Which of 11 films that contain nitrogen has an ionisation energy of 4.823 eV, within 0.100 eV? The ionisation energy is calculated for one candidate at a time with PBEsol in CP2K. The geometries were taken from an earlier relaxation with r2SCAN. The table below lists the band gap for each candidate, taken from earlier calculations.

```
candidate,crystal structure,film,band gap (eV)
Al3SbPN(010),Cm,7.3 Å,1.050
Au4IN(100),I-4m2,7.2 Å,0.663
Ca2AuN(110),Cmcm,3.4 Å,0.573
Li2CN2(100),I4/mmm,7.3 Å,3.721
KSeCN(010),Pbcm,13.4 Å,3.601
ScGaN2(11-20),P3m1,10.1 Å,1.877
YCN(010),C2/m,9.3 Å,0.342
YScN2(010),C2/m,9.9 Å,0.594
Hf2N2O(100),C2/m,17.7 Å,1.949
Li5NCl2(11-20),R-3m,9.0 Å,1.708
Ge2SiN4(010),P2_1/m,7.6 Å,0.950
```

The choice is guided by earlier results for films that contain nitrogen, in which a larger band gap is mostly accompanied by a higher ionisation energy. Ca2AuN(110) is taken first. Its ionisation energy is 2.642 eV. With the result below the target, KSeCN(010) follows, having a band gap of 3.601 eV, which is larger. Its result is 5.483 eV. With the result above the target, Hf2N2O(100) follows, having a band gap of 1.949 eV, which is smaller. Its result is 4.875 eV. That result is within the tolerance, and this crystal is therefore the one sought.